At which strain along [010] under uniaxial stress does the uniaxial stress of BaTeF6 (Fdd2) come to -1.68 GPa, within 0.10 GPa? Calculations with r2SCAN in VASP give the answer. Keep in mind that runs exist for -2, -1, +1 and +2 % only.

Starting at +2 %, we obtain 1.26 GPa. At this point the result is too high. It is known that more stretching needs more tensile stress. The search therefore continues with -1 %, and the value becomes -0.82 GPa. A straight line through the two latest points meets the target at roughly -2.2 %, so the next run is at the nearest available setting, -2 %. It yields -1.70 GPa. This meets the target within the tolerance. In total the search took three runs.